Which of 9 crystals of space group P4/mmm has an effective electron mass of 0.656 mₑ, give or take 0.010 mₑ? To answer this, we calculate the effective electron mass of one candidate after another, using WC in FLEUR. The crystal structures used here had been relaxed beforehand with r2SCAN. The table below lists the band gap of every candidate, taken from earlier calculations.

```
candidate   band gap (eV)
BaHf2PbO6             3.4
Mg2ZrTiO6             0.7
Cs2IBr                3.6
ScH2F                 2.1
BaCaF4                6.3
CsKF2                 5.1
SrCa2AsBr3            1.3
TiSnPb2O6             2.3
ScInN2                0.4
```

Earlier results for crystals of space group P4/mmm show that those with a larger band gap mostly have a larger effective electron mass, and we use this to guide the choice of candidates.

We begin the search with SrCa2AsBr3, obtaining an effective electron mass of 0.406 mₑ. The result lies below the target. Following the rule of thumb, we pick a crystal whose band gap is larger, namely BaHf2PbO6 (3.4 eV), and obtain 0.651 mₑ. This is the crystal we wanted, found after two runs.